## Search over strain along [001] under uniaxial stress for a prescribed volume per atom of AlB3PN3 (Cm)

At which strain along [001] under uniaxial stress does AlB3PN3 (Cm) attain a volume per atom of 8.64 Å³, within a tolerance of 0.01 Å³? Calculations with PET-OMat-S in UPET are used to answer this. Calculations are available only at the following settings: -1.5, -1, -0.5 and 0 %.

The search begins at 0 %, where the result is 8.70 Å³. With the value too high, the relation that stretching a crystal usually gives it more volume determines the side on which to continue. The run at −1 % returns 8.64 Å³. This is sufficiently close to 8.64 Å³, and the search concludes at this point.